### Protocol: the biaxial strain in the (001) plane needed for a target volume per atom of In2AsP (P-4m2)

Using CP2K with LDA, I determine at which biaxial strain in the (001) plane the volume per atom of In2AsP (P-4m2) is 26.012 Å³, to within 0.030 Å³. I can run the calculations only at the following settings: -1, 0, +1 and +2 %.

Run 1 is at 0 %. It gives 26.247 Å³. So far the value is too high. It is known that stretching a crystal usually gives it more volume. I therefore choose -1 % as the next setting and obtain 26.008 Å³. That meets the target of 26.012 Å³ within the tolerance, and the search ends after two runs. Interpolating the results, exactly 26.012 Å³ corresponds to about -0.98 %.